### Biaxial strain in the (001) plane needed for a given density in CdCu2SnSe4 (I-42m)

We search for the biaxial strain in the (001) plane that brings the density of CdCu2SnSe4 (I-42m) to 5.928 g/cm³. The tolerance is 0.005 g/cm³. All runs use PBEsol in the unnamed plane-wave code. Runs are possible only at -2.4, -1.6, -0.8 and 0 %.

A run at 0 % comes first. It gives 5.831 g/cm³. The current value is too low. The next setting follows from physics, because stretching a crystal usually lowers its density. We choose -0.8 %. It yields 5.862 g/cm³. By a linear estimate, the target lies at about -2.50 %. The next run is at -2.4 %, the nearest available setting. It yields 5.930 g/cm³. This is close enough to the target of 5.928 g/cm³. The search is complete.

The following table collects every run, in order of execution.

```json
[
  {"strain (%)": 0, "density (g/cm³)": 5.831},
  {"strain (%)": -0.8, "density (g/cm³)": 5.862},
  {"strain (%)": -2.4, "density (g/cm³)": 5.930}
]
```